Our aim was to tune the share of Sn replaced by Ge until the density of states near the Fermi level of MgMn6Sn6 (P6/mmm) came within 0.01 states/eV per atom of 0.63 states/eV per atom. All runs were done in VASP with r2SCAN+rVV10. The structures we used were relaxed beforehand with a different method, r2SCAN. Our choice was restricted to the settings we could actually run, which were 0, 16.7, 50, 83.3 and 100 %.

The run at 100 % comes out at 0.43 states/eV per atom. The value from the first run, at the extreme setting, was too low. With only one direction left to go, we moved on to 83.3 %. This run gave 0.45 states/eV per atom. Since the last step helped but did not reach the target, we continued to 50 %, which gives 0.49 states/eV per atom. The last step went the right way but not far enough, so we went on to 16.7 %. It gives 0.61 states/eV per atom. We moved in the right direction, just not far enough. Going on to 0 % gives 0.63 states/eV per atom. We stopped here, since this result is within the tolerance. In total the search took five runs.